At which pressure does the lattice parameter a of Pd2Pt2Si3Ge (Pm) come to 5.52 Å, within 0.01 Å? We settle this by calculations with PET-OMat-S in UPET 0.3.1. Calculations are available only at the following settings: 0, 5, 10, 15 and 20 GPa.

We begin at 20 GPa and obtain 5.48 Å.

The value so far is too low. Since pressure usually shortens the lattice parameters, the next setting to try is 15 GPa, which gives 5.52 Å. Since this agrees with 5.52 Å within the tolerance, the search is complete after two runs.